# Locating a target shear modulus within a set of crystals that contain magnesium

Calculations with GPAW at the PBEsol level were carried out candidate by candidate to find which of 12 crystals that contain magnesium has a shear modulus of 34.1 GPa within 2.0 GPa.

Earlier calculations provide the volume per atom for every candidate, as summarized below.

```
candidate          volume per atom (Å³)
Mg3Te2Se (P3m1)                   30.79
Mg2AgAu (Heusler)                 17.39
Mg4TeSe3 (P3m1)                   27.80
Mg4TiSnO8 (F-43m)                 10.93
Mg6SiTe2C (Fm-3m)                 20.98
MgGeN2 (R3m)                      12.03
Mg2TeS (R3m)                      27.51
Mg8Si3Sn (Pm-3m)                  22.11
Mg2ScCuS4 (I-42m)                 21.48
Ca2MgTe3 (P-3m1)                  29.34
MgZnAsI (P3m1)                    29.38
K2MgH2F2 (I4/mmm)                 15.42
```

For crystals that contain magnesium, earlier results indicate that the shear modulus is mostly lower where the volume per atom is larger. We use this to guide the choice. We began with Mg4TeSe3, whose shear modulus comes out as 13.3 GPa. With the result below the target, we turned to Mg6SiTe2C, whose volume per atom of 20.98 Å³ is smaller, and found 34.0 GPa. This crystal is therefore the one that was looked for, and the search ends after two runs.